## Setting strain along [0001] under uniaxial stress for a target density in CoPd (R-3m)

The question is at which strain along [0001] under uniaxial stress the density of CoPd (R-3m) reaches 10.81 g/cm³, within 0.01 g/cm³. Calculations with PBEsol in GPAW answer it. Each run must use one of the settings -1.5, -1, -0.5 and 0 %.

At -1 % the result is 10.78 g/cm³. It is known that stretching a crystal usually lowers its density. The value reached so far is too low. The next run therefore uses -1.5 %. Its result is 10.80 g/cm³. This lies within the tolerance, and the search ends.